### Screening crystals of four elements for a target Debye temperature

Among 16 crystals of four elements, which reaches a Debye temperature of 724.60 K to within 20.00 K? VASP calculations with PBEsol, one candidate at a time, will tell. The mean atomic mass of each candidate is already known:

```
candidate   structure  mean atomic mass (u)
HfSiSn2O8        Immm                 47.67
TaAlCoPt         P4mm                115.49
NaLiAg2Se2       P4mm                 67.27
ZnGa2SiAs4      I-42m                 66.57
BaNaNb2O6      P4/mmm                 44.21
Li2ScInO4       I-4m2                 29.71
Al4NiIr2Ru       Pmmm                 81.52
B4SbAsP2         Pmm2                 37.73
Ba2NbFeO6       Fm-3m                 51.94
RbPb2AsBr2      P-6m2                122.43
Sr2CdSe2F2      P-4m2                 69.08
TaAlRhRu         P4mm                102.98
Li3NbTe3Se        R3m                 71.94
Ca3Ag3AsP2        P-6                 64.52
ZrNbCN         P4/mmm                 52.54
TaNbV2O10          P4                 38.27
```

The mean atomic mass serves as a guide here, since earlier results for crystals of four elements show that a higher mean atomic mass mostly comes with a lower Debye temperature.

The first candidate is RbPb2AsBr2, with a Debye temperature of 152.50 K. Since that is too low, B4SbAsP2, with a lower mean atomic mass of 37.73 u, is next. Result: 716.72 K. It meets the target 724.60 K, and the search ends with this crystal.